At which biaxial strain in the (0001) plane does Sn2SeS3 (P3m1) reach a mean nearest-neighbour distance of 2.6559 Å, within 0.0020 Å? This is answered with rev-vdW-DF2 calculations in VASP 6.6.1. Only the settings 0, +1, +2 and +3 % are available for calculation.

The search starts at +2 %, which gives 2.6463 Å. The last result was too low. The relevant physical fact is that stretching a crystal usually moves its atoms apart. Accordingly, +3 % was chosen next. This run gave 2.6571 Å. This result matches the target of 2.6559 Å within the tolerance. The search ends here, after two runs. An interpolation between the runs gives about +2.89 % for exactly 2.6559 Å.